Search over biaxial strain in the (001) plane for a chosen volume per atom of Sb4Te3Se3 (P2/m)

The question is which biaxial strain in the (001) plane brings the volume per atom of Sb4Te3Se3 (P2/m) to 29.27 Å³, within 0.02 Å³. Each run uses PET-OMat-S+D3(BJ) in UPET. Only the settings -1, 0, +1 and +2 % are available for runs.

A first calculation at +1 % yields 29.21 Å³. Because stretching a crystal usually gives it more volume, a value that is too low points to +2 %. That setting gives 29.28 Å³. That meets the target of 29.27 Å³ within tolerance. The search stops here, after two runs. By interpolation, about +1.86 % would give exactly 29.27 Å³.